## Worked example: finding the strain along [11-20] under uniaxial stress at which TiZnO3 (R-3) reaches a chosen band gap

We want the strain along [11-20] under uniaxial stress that brings the band gap of TiZnO3 (R-3) to 3.091 eV, with a tolerance of 0.005 eV. To find it, we run calculations with vdW-DF in SIESTA at several settings. The structures used here were relaxed beforehand with PBE. Keep in mind that results can be obtained for 0, +0.8, +1.6 and +2.4 % only, so those are the settings we can check.

The first run, at 0 %, gives 3.122 eV. We began at one end of the range and got a value above the target. The search can only continue in one direction now. Trying +1.6 % gives 3.061 eV. Drawing a straight line through the last two points, we expect the target near +0.81 %. We run the closest setting, +0.8 %, and get 3.089 eV. That is within the tolerance of the target, so no further runs are needed.